Which of 15 crystals that contain selenium has a band gap of 0.415 eV, within 0.020 eV? The candidates were calculated one at a time with PBEsol+D3(BJ) in GPAW 26.7.0 to answer this. The calculations start from structures that had already been relaxed with PBE+D3(BJ).

The following table gives the known mean atomic mass of each candidate.

| candidate | mean atomic mass (u) |
|---|---|
| Al4TeSe2S (P3m1) | 53.2 |
| Bi4Te4SeS (C2/m) | 145.7 |
| Ga2In2TeSeS2 (P3) | 80.0 |
| In4TeSe2S (P3m1) | 97.1 |
| Sn2Se3S (P2/m) | 84.4 |
| In3Se2S (Cm) | 89.1 |
| In2SeS (P3m1) | 85.2 |
| Sn4Te5SeS2 (Pm) | 104.7 |
| Al4Se3S (Pm) | 47.1 |
| Ga4TeSe2S (P3m1) | 74.6 |
| BiSbTe2Se (P2_1/m) | 133.0 |
| InSb3Te4Se2 (Pm) | 114.8 |
| AlGa4In3Se8 (P3m1) | 80.1 |
| GaInTeSe (P3m1) | 97.8 |
| TeSe (P2) | 103.3 |

The choice of candidates was guided by a trend seen earlier for crystals that contain selenium: where the mean atomic mass is higher, the band gap is mostly smaller.

1. Sn4Te5SeS2 is taken first, and its band gap comes to 0.000 eV.
2. The value is too low, which points to a crystal with a lower mean atomic mass, and Ga4TeSe2S, whose mean atomic mass is 74.6 u, yields 0.507 eV.
3. Drawing a straight line through the last two points gives a mean atomic mass of roughly 80.1 u for the target, and the nearest remaining candidate, AlGa4In3Se8 (80.1 u), yields 0.550 eV.
4. Contrary to the rule of thumb, AlGa4In3Se8 takes the value further from the target, which shows that the mean atomic mass does not decide everything, and the search continues. Since the result lies above the target, the next candidate has a higher mean atomic mass. It is In3Se2S, at 89.1 u, and it gives 0.341 eV.
5. A linear estimate from the two latest results places the target near a mean atomic mass of 85.9 u, so In2SeS, whose mean atomic mass of 85.2 u is the closest among those remaining, is next. It gives 0.414 eV.

This crystal meets the target within the tolerance and ends the search.